### Adjusting biaxial strain in the (0001) plane to reach a set maximum zone-centre phonon frequency without LO shift in AlAs (wurtzite)

This search looked for the biaxial strain in the (0001) plane that brought the maximum zone-centre phonon frequency without LO shift of AlAs (wurtzite) to 357 cm⁻¹, with a tolerance of 1 cm⁻¹, using LDA in VASP. Only the settings -3, -1.5, 0, +1.5 and +3 % were available for the runs.

The first run, at −1.5 %, gave 371 cm⁻¹.
The value was above the target. Since one run gave no direction, a second run followed at −3 %, giving 379 cm⁻¹.
From the last two runs, a linear estimate placed the target near +1.1 %. The nearest available setting, +1.5 %, gave 357 cm⁻¹.
This met the tolerance, and no further runs were needed. In total, three runs were made.